Which of 9 crystals that contain antimony has a density of 5.13 g/cm³, within 0.20 g/cm³? We answer this by calculating the density of one candidate after another with LDA in VASP.

The table below gives the known mean atomic mass for every candidate.

```
candidate,structure,mean atomic mass (u)
Au2PdSn2Sb,P-4m2,143.3
In6Sb5As,P3m1,114.4
KSbP2,Fd-3m,55.7
AlIn4Sb2P3,Cm,82.3
B3SbAs2,Imm2,50.7
DyNiSb,half-Heusler,114.3
In2SbAs,P-4m2,106.6
AgSb,Cmcm,114.8
Ag2Au2PdSb,P-4m2,139.6
```

Earlier results for crystals that contain antimony link a higher mean atomic mass to a higher density in most cases, and the candidates are chosen accordingly.

We start with In6Sb5As, which gives 5.82 g/cm³.

The value is too high. We therefore turn to In2SbAs, whose mean atomic mass is lower at 106.6 u, and obtain 5.80 g/cm³.

To lower the result, we select AlIn4Sb2P3, with a lower mean atomic mass of 82.3 u. Its value is 5.02 g/cm³.

The search is thus complete after three runs, with this crystal as the result.